Selecting among crystals of two elements by bulk modulus

This section identifies which of 10 crystals of two elements reaches a bulk modulus of 73 GPa to within 8 GPa. Each candidate is calculated in turn with PBEsol in the unnamed plane-wave code. Earlier calculations give the volume per atom for every candidate, as listed in the following table.

| candidate | structure | volume per atom (Å³) |
|---|---|---|
| AlIr | CsCl type | 13.35 |
| ThAs | CsCl type | 23.39 |
| NbW | Cmmm | 16.43 |
| Ag3Pt | P6_3/mmc | 16.15 |
| CdO | rock salt | 12.90 |
| SrCa | CsCl type | 45.42 |
| Ag5Pt3 | R-3m | 15.84 |
| Al5Pt | I4/mcm | 16.72 |
| TiO2 | Pa-3 | 9.47 |
| Co2B | antifluorite | 9.13 |

Among crystals of two elements, a larger volume per atom mostly goes with a lower bulk modulus, according to earlier results. The search uses this trend.

The first candidate is Ag5Pt3, with a calculated bulk modulus of 176 GPa. The value is too high. We therefore turn to ThAs, whose volume per atom is larger at 23.39 Å³, and obtain 106 GPa. This is above the target, so a crystal with a larger volume per atom is next: SrCa, with 45.42 Å³. It gives 15 GPa. The results indicate that the wanted crystal should have a volume per atom between 23.39 Å³ and 45.42 Å³, in line with the rule used to select candidates. None of the candidates not yet computed lies in this range. The closest value obtained was 106 GPa, for ThAs, with 73 GPa as the target. The search comprised three runs in total.